### Target substitution energy among point defects in crystals that contain germanium

PBEsol calculations in Quantum ESPRESSO 7.5, one candidate at a time, seek a substitution energy of 4.27 eV (within 0.10 eV) among 12 point defects in crystals that contain germanium.

Earlier calculations provide the change in volume per atom of every candidate, listed below.

| candidate | crystal structure | defect | change in volume (%) |
|---|---|---|---|
| Ta6SiGe | Pm-3 | In-doped, cell of 32 atoms | 1.6 |
| AlGeP | P3m1 | Sn-doped, cell of 24 atoms | 2.0 |
| GeSn | zinc blende | Al-doped, cell of 32 atoms | -1.4 |
| Ge3N4 | Fd-3m | S-doped, cell of 28 atoms | 4.9 |
| Si3Ge2Sn2C3 | P3m1 | B-doped, cell of 30 atoms | 0.5 |
| SiGe4Sn3 | P-43m | Ga-doped, cell of 32 atoms | 0.4 |
| Ge3Pb | P-4m2 | As-doped, cell of 32 atoms | -1.2 |
| GeO2 | P4_2/mnm | Ti-doped, cell of 24 atoms | 1.4 |
| Ti5Ge3 | P6_3/mcm | Ta-doped, cell of 32 atoms | 0.5 |
| Si3Ge3N8 | Pm | S-doped, cell of 28 atoms | 4.6 |
| SiGe5 | P3m1 | In-doped, cell of 24 atoms | 2.4 |
| Co3IrSi3Ge | R3 | Au-doped, cell of 32 atoms | 1.1 |

The choice is guided by earlier results for point defects in crystals that contain germanium: where the change in volume per atom is larger, the substitution energy is mostly higher as well.

The search starts with B-doped Si3Ge2Sn2C3, whose substitution energy comes out as -0.65 eV.

This is too low, so a crystal with a larger change in volume per atom comes next: S-doped Si3Ge3N8, with 4.6 %. It gives 4.24 eV.

With the result inside the tolerance of the target, this crystal is the one sought. The search took two runs.